Which of 14 crystals that contain gallium has a band gap of 3.2 eV, to within 0.1 eV? To answer this, the band gap is calculated candidate by candidate with PBE, using GPAW 26.7.0. All calculations start from crystal structures that had been relaxed beforehand with PBEsol.

To guide the search, we use the mean atomic mass, which is known for each candidate and is shown below.

```
candidate     structure  mean atomic mass (u)
Al3Ga3Bi2N4          Cm                  63.7
MgScGaSnN4           Pm                  39.2
Al2GaIn3N6           Cm                  46.0
GaBSbP3            P3m1                  49.2
Ga4AsN3              Cm                  49.5
GaAl3N4            C2/m                  25.8
Sc2Al2GaInN6         C2                  34.4
Y3ScGa2N6            Cm                  44.6
Ga3In2N5             C2                  50.9
Al2GaP3          C222_1                  36.1
Sc2GaAuGe2         Pmm2                  83.6
GaAuS3               Cc                  72.6
Al7GaN8            P3m1                  23.2
AlGaAsN            P3m1                  46.4
```

In earlier results for crystals that contain gallium, those with a higher mean atomic mass have mostly shown a smaller band gap, and the selection of candidates relies on this.

The first candidate is GaBSbP3, for which the band gap comes out as 0.0 eV. To raise the value toward the target, a crystal with a lower mean atomic mass is chosen next: Al7GaN8, at 23.2 u, which gives 3.6 eV. The straight line through the last two results hits the target near 26.1 u in mean atomic mass. Of the crystals left, GaAl3N4 is nearest, with 25.8 u. It comes out at 2.8 eV. The search ends here without a match. Judging from the results so far and the rule that guided the selection, the sought crystal should have a mean atomic mass between 23.2 u and 25.8 u, yet none of the untried candidates falls within that interval. The closest result was that of Al7GaN8, with 3.6 eV.